**The band gap across crystals that contain scandium and the search for a chosen value**

Calculations with PBE in CP2K are used to search 10 crystals that contain scandium for one whose band gap comes to 0.974 eV, allowing a deviation of 0.040 eV, with one candidate calculated at a time. The calculations start from crystal structures that had already been relaxed with rev-vdW-DF2.

The table below lists the candidates together with their mean atomic mass, which is already known.

| candidate | structure | mean atomic mass (u) |
|---|---|---|
| ScInAsI | P-6m2 | 90.4 |
| ScNbPb2O6 | Pmm2 | 64.8 |
| Sc2Ge2S5 | P-3m1 | 43.9 |
| ScGeSbTeSe3 | Pm | 86.3 |
| ScGe2SbTe5 | P3m1 | 105.6 |
| ScGeSbTe4 | R3m | 107.1 |
| Sc2Ge2Se5 | P-3m1 | 70.0 |
| ScInPI | P-6m2 | 79.4 |
| Sc2Ge2O5 | P-3m1 | 35.0 |
| ScInSbI | P-6m2 | 102.1 |

The choice of candidates is guided by earlier results for crystals that contain scandium, in which the band gap is mostly smaller where the mean atomic mass is higher.

The search begins with ScGe2SbTe5, whose band gap comes out as 0.410 eV.

The result lies below the target, so the next candidate should have a lower mean atomic mass. This is ScGeSbTeSe3, whose mean atomic mass is 86.3 u, and it yields 0.000 eV.

With ScGeSbTeSe3, the result moves away from the target rather than towards it, indicating that the mean atomic mass is not the whole story. The search continues with the remaining candidates. Because the value is below the target, Sc2Ge2S5 is tried next, since its mean atomic mass of 43.9 u is lower. It returns 0.940 eV.

It follows that this is the crystal being looked for, found after three runs.